At which biaxial strain in the (10-10) plane does ScGa2InO6 (P-3m1) have a band gap of 1.91 eV, within 0.01 eV? The calculations below, done with PBE in CP2K 2026.2, answer this. The setup allows runs at -3, -2, -1 and 0 % and at no other settings.

I started at -1 %, which gives 1.88 eV. Too low. One point does not tell which way to move, so the next run is at 0 % and gives 1.83 eV. From a straight line through the last two points, the target falls at about -1.6 %. At -2 %, the nearest setting, the result is 1.93 eV. No setting reaches the target of 1.91 eV within the tolerance. The target lies between the results for -2 % and -1 %, which are neighbouring settings, but neither result is close enough. The closest is -2 %, at 1.93 eV. A straight line between the two results reaches 1.91 eV at about -1.6 %.